Using PBEsol in VASP, we search for the share of Zr replaced by Hf that gives ZrN (rock salt) a lattice parameter a of 4.5231 Å, within a tolerance of 0.0030 Å. In this set of calculations, runs are possible at 0, 25, 50, 75 and 100 % and nowhere in between.

Starting at 25 %, we obtain 4.5383 Å. That is too high, and one run cannot tell us which way to go, so we try 0 % next. It gives 4.5543 Å. A linear estimate from the last two points puts the target near 49 %, so we run at 50 %, the closest setting, and get 4.5223 Å. This lands close enough to 4.5231 Å, and we stop.